**Selecting among crystals that contain indium a crystal with a chosen transverse speed of sound**

Here we search 16 crystals that contain indium for one with a transverse speed of sound of 4.27 km/s, accepting a deviation of 0.10 km/s. The calculations, made one candidate at a time, use LDA in GPAW. Earlier calculations have already given the volume per atom of every candidate. These values are collected in the following table.

```
candidate        structure  volume per atom (Å³)
InAs           zinc blende                 27.27
GaInAs2              P-4m2                 24.70
InB3N4               P-43m                  7.77
InAs              wurtzite                 27.19
GaInS3                 R3c                 19.39
ScAlInN3              P3m1                 10.39
In4SbAs3             P-43m                 28.64
AlGaIn2Sb2As2         Pmm2                 27.50
InNi             CsCl type                 14.31
InN               wurtzite                 14.96
In2AsP               P-4m2                 25.85
InP            zinc blende                 24.59
InPd             CsCl type                 16.61
AlGaIn2Sb4           P-42m                 30.52
InP               wurtzite                 24.57
Li2GaInTe4             I-4                 29.66
```

To choose among the candidates, we can draw on earlier results for crystals that contain indium. In these, crystals with a larger volume per atom mostly have a lower transverse speed of sound. The first candidate is In4SbAs3, with a calculated transverse speed of sound of 2.11 km/s. Since the value is too low, the next candidate should have a smaller volume per atom. We take InNi (14.31 Å³) and find 2.18 km/s. The result lies below the target. We therefore turn to InB3N4, which has a smaller volume per atom of 7.77 Å³, and obtain 5.44 km/s. From a straight line through the last two results we estimate a volume per atom of about 10.12 Å³. The best match among the remaining crystals is ScAlInN3 (10.39 Å³), for which we find 4.73 km/s. After four runs, the search can be brought to a close. The results so far, read together with the guiding rule, place the volume per atom of the wanted crystal between 10.39 Å³ and 14.31 Å³. None of the candidates not yet tried lies in this interval. The nearest value obtained was that of ScAlInN3, at 4.73 km/s.